The question was which of 11 crystals that contain iridium had a Debye temperature of 237.1 K, within 7.0 K. The Debye temperature was calculated for one candidate at a time with PET-OMAD-S in UPET. The following table lists the volume per atom of every candidate, as obtained in earlier calculations.

| candidate | volume per atom (Å³) |
|---|---|
| CuIr (WC type) | 13.0 |
| PtIrSi2 (Pmn2_1) | 14.4 |
| RhIr3 (Cu3Au type) | 13.9 |
| ScIr (CsCl type) | 16.2 |
| Al4CuIr (R-3m) | 16.3 |
| TaRh2Ir (P4/mmm) | 14.3 |
| Rh3Ir (Cu3Au type) | 13.6 |
| Y3Ag2Ir (P-3m1) | 21.4 |
| HfIr3 (Cu3Au type) | 15.1 |
| ScAl3Ir4 (Im-3m) | 14.0 |
| Pd3Ir (Cu3Au type) | 14.3 |

In earlier results for crystals that contain iridium, those with a larger volume per atom tended to have a lower Debye temperature. Candidates were chosen with this in mind.

The calculation for Pd3Ir, the starting candidate, gave 346.2 K.

To bring the value down, Al4CuIr was calculated next, its volume per atom being 16.3 Å³ and thus larger. The result was 346.4 K.

The result for Al4CuIr moved away from the target, against the rule of thumb, so the volume per atom was not all that counted. Since the value exceeded the target, the next candidate was Y3Ag2Ir, with a larger volume per atom of 21.4 Å³. Its result was 240.5 K.

Y3Ag2Ir met the target with 240.5 K, after three runs.